## Finding a crystal with the wanted longitudinal speed of sound among crystals of space group C2/m

Among 10 crystals of space group C2/m, we want one whose longitudinal speed of sound comes to 3.50 km/s, within 0.20 km/s. Calculations run one candidate at a time with PET-OMAD-S in UPET 0.3.1. Below is the mean nearest-neighbour distance of each candidate, as found in earlier calculations.

```
candidate   mean nearest-neighbour distance (Å)
Pt4SiGe                                    2.45
Y9Sc2InN12                                 2.36
TiW2SnS8                                   2.41
ZrHfAu4                                    2.87
Ti2SiGe                                    2.60
Sc4GaInN6                                  2.18
TaSb2                                      2.84
Ti6CN5                                     2.09
TiNb2Al9                                   2.70
Mg2HgC3N6                                  1.49
```

In earlier results for crystals of space group C2/m, the ones whose mean nearest-neighbour distance is larger mostly have a longitudinal speed of sound that is lower, so the mean nearest-neighbour distance is a useful guide here. First up is Y9Sc2InN12, with a longitudinal speed of sound of 7.36 km/s. The result is too high, so the next mean nearest-neighbour distance should be larger. ZrHfAu4 has 2.87 Å. It gives 3.60 km/s. That fits the target of 3.50 km/s, so this crystal is the answer.